Task: among 11 crystals of two elements, find one with a band gap of 5.869 eV, within 0.200 eV. Method: PBE0. Program: the unnamed code. One candidate per run. The structures used here come from a relaxation with PBE+D3(BJ). That step came first.

The mean atomic mass is already known for each candidate:

\begin{tabular}{lrr}
\hline
candidate & structure & mean atomic mass (u) \\
\hline
GaTe & P-6m2 & 98.7 \\
GaS & P-6m2 & 50.9 \\
SnF4 & I4/mmm & 38.9 \\
InS & R3m & 73.4 \\
WS2 & R3m & 82.7 \\
GaSe & P-6m2 & 74.3 \\
TiF4 & I4/mmm & 24.8 \\
CrO3 & Ama2 & 25.0 \\
InSe & R3m & 96.9 \\
GeF4 & I4/mmm & 29.7 \\
PbF4 & I4/mmm & 56.6 \\
\hline
\end{tabular}

Guide for the search: in earlier results for crystals of two elements, the band gap is mostly smaller where the mean atomic mass is higher.

The search starts with GaS. Result: 2.955 eV. Too low. So the next candidate has a lower mean atomic mass. This is TiF4, at 24.8 u. Result: 5.814 eV. This crystal meets the target. The search is complete.